Target: a volume per atom of 32.500 Å³, within 0.400 Å³. Candidates: 13 crystals that contain tellurium. Each is calculated in turn with PET-OMat-S in UPET. The table lists the mean atomic mass of all candidates, known beforehand.

<table>
<tr><th>candidate</th><th>mean atomic mass (u)</th></tr>
<tr><td>Mg7HgTe2Se6 (Amm2)</td><td>68.73</td></tr>
<tr><td>Na2Cd3Te4 (P-43m)</td><td>99.29</td></tr>
<tr><td>NaLiTe (Pnma)</td><td>52.51</td></tr>
<tr><td>MgCdTeS (R3m)</td><td>74.09</td></tr>
<tr><td>Ga2PbTe4 (Cccm)</td><td>122.44</td></tr>
<tr><td>Ge8Te4SeS3 (R-3m)</td><td>79.16</td></tr>
<tr><td>ScNi6TeC2S (Pm)</td><td>52.80</td></tr>
<tr><td>Nb2Pd3Te8 (Pbam)</td><td>117.37</td></tr>
<tr><td>Cd3Te2S (Cm)</td><td>104.08</td></tr>
<tr><td>MgCd3Te4 (Cmmm)</td><td>108.99</td></tr>
<tr><td>MgZnHgTe3 (P3m1)</td><td>112.18</td></tr>
<tr><td>Zr2Pb3Te7 (I4/mmm)</td><td>141.44</td></tr>
<tr><td>Sn2Pb6Te3Se5 (Pm)</td><td>141.14</td></tr>
</table>

For crystals that contain tellurium, mean atomic mass and volume per atom mostly rise together: a higher mean atomic mass, a larger volume per atom. This guides which candidate comes next.

The search starts with MgZnHgTe3. The result is 33.627 Å³.

The result is above the target. Cd3Te2S has a lower mean atomic mass (104.08 u) and is tried next. It gives 32.700 Å³.

That matches 32.500 Å³. Search done after two runs.